Let me now determine at which biaxial strain in the (10-10) plane the volume per atom of Al2GaSb3 (P3m1) equals 29.41 Å³ to within 0.06 Å³. I calculate it with r2SCAN+D3(BJ)-ATM+SOC, running the unnamed code. My calculations are limited to the following settings: 0, +0.8, +1.6 and +2.4 %.

Starting at 0 %, I find 28.90 Å³.

The value so far is too low. Since stretching a crystal usually gives it more volume, I move to +1.6 %, which gives 29.54 Å³.

The target lies between the results at 0 % and +1.6 %, so I try +0.8 %, which lies between the two. It gives 29.22 Å³.

The target 29.41 Å³ lies between the results for +0.8 % and +1.6 %, which are neighbouring settings, but neither is close enough. The nearer of the two is +1.6 %, with 29.54 Å³. A straight line between them would reach the target at about +1.28 %.